## Screening films that contain arsenic by ionisation energy

This search goes through 12 films that contain arsenic looking for an ionisation energy of 4.7 eV within 0.1 eV. The ionisation energy of each candidate comes from a separate HSE06 calculation in the unnamed plane-wave code. We started from structures that had been relaxed with r2SCAN. Each candidate's band gap is known from previous calculations and is listed below.

| candidate | crystal structure | film | band gap (eV) |
|---|---|---|---|
| CuSiAsS(11-20) | R3m | 7.5 Å | 1.2 |
| Al3InBAs5(11-20) | R3m | 5.9 Å | 0.6 |
| In2AgAsSe2(100) | I-4m2 | 4.3 Å | 1.1 |
| Al2CuAsSe2(100) | I-4m2 | 7.9 Å | 0.8 |
| CuPbAsO4(001) | P-1 | 15.0 Å | 2.9 |
| GaInAs2(11-20) | R3m | 12.5 Å | 1.4 |
| In6SbAs2P3(10-10) | P31m | 19.5 Å | 1.1 |
| BaHfAs2(11-20) | R-3m | 4.0 Å | 1.6 |
| FeAsSe(010) | P2_1/c | 8.7 Å | 0.3 |
| Ga2AgAsSe2(100) | I-4m2 | 8.0 Å | 0.4 |
| Ga3InSb2As2(11-20) | P3m1 | 10.7 Å | 1.2 |
| AlGa4As5(11-20) | R3m | 8.0 Å | 1.7 |

In earlier results for films that contain arsenic, the ionisation energy was mostly higher where the band gap was larger. We use that to pick the next candidate.

First up is AlGa4As5(11-20). The calculation gives an ionisation energy of 5.5 eV. The result is above the target. Next is In2AgAsSe2(100), whose band gap is smaller at 1.1 eV, and it comes out at 5.1 eV. Too high, so we pick a candidate with a smaller band gap. Al2CuAsSe2(100) has 0.8 eV and gives 5.0 eV. We need to come down, so we try Ga2AgAsSe2(100), whose band gap of 0.4 eV is smaller. The calculation gives 4.8 eV. This crystal meets the target within the tolerance. The search took four runs in total.